To find the share of Se replaced by S at which the density of AgBiSe2 (R-3m) is 8.042 g/cm³, within 0.040 g/cm³, I ran a series of calculations with r2SCAN+D4 in the unnamed code. I should add that I can only run the calculations at 0, 12.5, 50, 75 and 100 % and at nothing in between.

At 100 %, the first calculation came out at 7.216 g/cm³. With the first run at the very end of the range and its value too low, there was just one direction left to go. 50 % came next and gave 7.630 g/cm³. The last two runs, joined by a straight line, point to about 0 %. I ran the nearest setting available, 0 %, which came out at 8.048 g/cm³. Since this lies within the tolerance, the search was complete after three runs.